Which biaxial strain in the (001) plane gives SnSiO4 (Pmn2_1) the wanted density

I looked for the biaxial strain in the (001) plane at which the density of SnSiO4 (Pmn2_1) comes to 5.670 g/cm³, within 0.005 g/cm³, using PET-OMat-S in UPET 0.3.1. Settings other than -1, -0.5, 0, +0.5 and +1 % cannot be run.

Run one, at 0 %: 5.699 g/cm³. The value so far is too high. Since stretching a crystal usually lowers its density, the next run was +1 %, which gave 5.646 g/cm³. A linear estimate through the last two runs gives about +0.55 %. +0.5 % is the nearest setting there, with 5.672 g/cm³. That is within the tolerance of the target, so the search ends here.